# Data on TiTa2NbRu4 (Cmmm): lattice parameter b versus pressure

This section follows a search for the pressure that brings the lattice parameter b of TiTa2NbRu4 (Cmmm) to 8.417 Å, with a tolerance of 0.008 Å, based on PET-OMAD-S runs in UPET 0.3.1. Runs are available at 0, 4, 8 and 16 GPa and at no other settings, which means the setting in question can only be one of these.

The first run, at 0 GPa, gives 8.574 Å.

It is known that pressure usually shortens the lattice parameters. With the current value too high, this pointed the search toward 8 GPa, and the run there gave 8.488 Å.

From a straight line through the last two runs, the target should be reached at about 14.6 GPa. The next run is therefore made at 16 GPa, the nearest setting available, and gives 8.413 Å.

The target of 8.417 Å is reached at 16 GPa, which gives 8.413 Å, after three runs.

The following table gathers these runs, ordered as they were performed.

| pressure (GPa) | b (Å) |
|---|---|
| 0 | 8.574 |
| 8 | 8.488 |
| 16 | 8.413 |